Target: a density of 12.19 g/cm³ for HfVWC3 (P-3m1), within 0.03 g/cm³. The pressure is varied in MACE-MPA-0 runs with MACE 0.3.16. Settings are limited to 0, 5, 10 and 15 GPa.

The first run, at 0 GPa, gives 11.78 g/cm³. The value so far is too low. Since pressure raises the density, the next run uses 10 GPa, which gives 12.12 g/cm³.

Right direction, not far enough. Next is 15 GPa, which gives 12.28 g/cm³. The search ends without a match. Of 10 GPa and 15 GPa, whose results enclose the target 12.19 g/cm³, 10 GPa is closer with 12.12 g/cm³, but still outside tolerance. A linear estimate places the target at about 12.2 GPa.